### Crystals of two elements: identification of a crystal with a specified band gap

Target: a band gap of 0.51 eV within 0.10 eV, among 10 crystals of two elements. Each candidate was calculated individually with PBEsol+D4 using the unnamed plane-wave code.

The candidates and their volumes per atom, as obtained in earlier calculations, are as follows.

```
candidate,structure,volume per atom (Å³)
CaO,rock salt,13.396
AlAs,zinc blende,22.451
Na3As,P6_3/mmc,24.375
MgSe,zinc blende,25.724
SrC2,I4/mmm,18.174
MgSe,rock salt,19.824
Na3Bi,P6_3/mmc,30.125
MgSe,NiAs type,19.903
MgSe,wurtzite,25.717
AlSb,wurtzite,28.606
```

Within crystals of two elements, earlier results link a larger volume per atom to a smaller band gap in most cases. The candidates were chosen on this basis. The first candidate is CaO, with a band gap of 3.54 eV. This is above the target, so a crystal with a larger volume per atom was chosen next: MgSe (zinc blende), whose volume per atom is 25.724 Å³. It gives 2.59 eV. The result is too high. The next candidate, Na3Bi, has a larger volume per atom (30.125 Å³) and gives 0.00 eV. A straight line through the last two points reaches the target at a volume per atom of about 29.258 Å³. Among the candidates not yet calculated, AlSb (28.606 Å³) is closest and yields 1.01 eV. The search was stopped after four runs. According to the results so far and the rule used to select candidates, the sought crystal should have a volume per atom in the range 28.606 Å³ to 30.125 Å³. No untried candidate lies in this range, and the closest value obtained was 1.01 eV, for AlSb.